Search over biaxial strain in the (001) plane for a chosen mean nearest-neighbour distance of Cs2NaAlCl6 (Fm-3m)

The mean nearest-neighbour distance of Cs2NaAlCl6 (Fm-3m) depends on the biaxial strain in the (001) plane, and PBE+D3(BJ) runs in CP2K 2026.2 are used to find where it reaches 2.6269 Å, within 0.0020 Å. Only the settings -3, -2, -1 and 0 % are supported for runs.

The first run, at 0 %, gives 2.6581 Å. It is known that stretching a crystal usually moves its atoms apart. As the value so far is too high, −1 % is the appropriate next setting. It yields 2.6430 Å. The last two runs define a straight line that meets the target at about −2.1 %. The nearest possible setting, −2 %, yields 2.6278 Å. This value is close enough to the target, and the search stops here.